Picking one of the crystals of space group P31m that contain nitrogen by its formation energy

Using PBEsol in Quantum ESPRESSO, the formation energy of 9 crystals of space group P31m that contain nitrogen is calculated one at a time until one comes to -0.66 eV/atom, within 0.03 eV/atom.

From earlier calculations, the volume per atom of each candidate is already known. Here they are:

<table>
<tr><th>candidate</th><th>volume per atom (Å³)</th></tr>
<tr><td>Ta2NbV3N6</td><td>11.58</td></tr>
<tr><td>Ta2NbCr3N6</td><td>11.39</td></tr>
<tr><td>ScAl2Ga3N6</td><td>11.48</td></tr>
<tr><td>AlIn5N6</td><td>14.54</td></tr>
<tr><td>Al2GaIn3N6</td><td>13.02</td></tr>
<tr><td>ScAl2B3N6</td><td>8.78</td></tr>
<tr><td>Al3GaB2N6</td><td>8.93</td></tr>
<tr><td>ZrTaN</td><td>14.19</td></tr>
<tr><td>AlGa2In9N12</td><td>14.30</td></tr>
</table>

What helps here is that, for crystals of space group P31m that contain nitrogen, earlier results show a larger volume per atom mostly going with a higher formation energy. I picked candidates on that basis. First came Ta2NbV3N6. Its formation energy came out at -0.96 eV/atom. Too low, so the search moved to a larger volume per atom. The next candidate, AlGa2In9N12 with 14.30 Å³, gave -0.20 eV/atom. Drawing a straight line through the last two results, the target should lie near a volume per atom of 12.65 Å³. The closest remaining candidate is Al2GaIn3N6 (13.02 Å³), which gave -0.52 eV/atom. The short version is that the search found nothing. Its guiding rule and the values we have so far point to a volume per atom between 11.58 Å³ and 13.02 Å³ for the crystal we are after. Among the candidates still untried, none has a value in that interval. Of everything we computed, Al2GaIn3N6 was nearest, at -0.52 eV/atom.